Searching crystals that contain cobalt for a target Debye temperature

We screened 10 crystals that contain cobalt for a Debye temperature of 402.32 K, within 10.00 K, by calculating one candidate at a time with PBEsol in VASP. Prior calculations supplied the volume per atom for the candidates, which is tabulated as follows.

```json
[
  {"candidate": "Co2IN", "structure": "P-4m2", "volume per atom (Å³)": 15.232},
  {"candidate": "Al4Co3Ru", "structure": "Im-3m", "volume per atom (Å³)": 11.803},
  {"candidate": "CoAs", "structure": "wurtzite", "volume per atom (Å³)": 14.254},
  {"candidate": "Ti2FeCo", "structure": "Heusler", "volume per atom (Å³)": 12.519},
  {"candidate": "Ti3Co4Cu", "structure": "R-3m", "volume per atom (Å³)": 11.955},
  {"candidate": "SrCo2", "structure": "cubic Laves", "volume per atom (Å³)": 16.360},
  {"candidate": "TaCo2Ru", "structure": "P4/mmm", "volume per atom (Å³)": 12.520},
  {"candidate": "CoNiSi", "structure": "half-Heusler", "volume per atom (Å³)": 12.338},
  {"candidate": "AlCo2Ir", "structure": "P4/mmm", "volume per atom (Å³)": 11.806},
  {"candidate": "Ti6Co2NiW3", "structure": "Cmmm", "volume per atom (Å³)": 14.199}
]
```

Earlier results for crystals that contain cobalt showed that those with a larger volume per atom mostly had a lower Debye temperature. This trend guided the choice of candidates. The first candidate was SrCo2, with a calculated Debye temperature of 200.20 K. The result fell short of the target, so a candidate with a smaller volume per atom was calculated next. For Ti6Co2NiW3, with 14.199 Å³, the result was 354.73 K. Since the value fell short of the target, the next candidate was chosen with a smaller volume per atom. The calculation for TaCo2Ru (12.520 Å³) yielded 465.32 K. The search terminated after three runs without identifying the wanted crystal. Its volume per atom was constrained by the results and the guiding rule to lie between 12.520 Å³ and 14.199 Å³, yet the untried candidates all lay outside this range. The result closest to it was 354.73 K, obtained for Ti6Co2NiW3.